### Selecting one of the crystals of space group R3m by its maximum zone-centre phonon frequency without LO shift

This search goes through 12 crystals of space group R3m to find a maximum zone-centre phonon frequency without LO shift of 134 cm⁻¹ within 20 cm⁻¹. The calculations use PBEsol in VASP 6.6.1, one candidate at a time. The mean nearest-neighbour distance of each candidate is known from earlier calculations. The values are listed below.

```
candidate    mean nearest-neighbour distance (Å)
YScIn2N4                                    2.31
TiNbC                                       2.12
Bi3Sb5                                      2.96
ZnAl3GaCdO8                                 1.95
CdSnSbP                                     2.62
CdPbTeS                                     2.88
Al4Sb3P                                     2.55
AlB4P4N                                     1.88
CdHgS2                                      2.53
Al2Ga2Sb3As                                 2.58
ZnGeN2                                      1.87
SnPbO3                                      2.11
```

We rely on a trend found in earlier results for crystals of space group R3m. A larger mean nearest-neighbour distance there mostly comes with a lower maximum zone-centre phonon frequency without LO shift. This trend informs which candidate to try.

Candidate 1 is Al4Sb3P. Its maximum zone-centre phonon frequency without LO shift is 414 cm⁻¹. This result is too high, so the next candidate should have a larger mean nearest-neighbour distance. It is Bi3Sb5, with a mean nearest-neighbour distance of 2.96 Å, and gives 138 cm⁻¹. This crystal meets the target within the tolerance. The search is complete.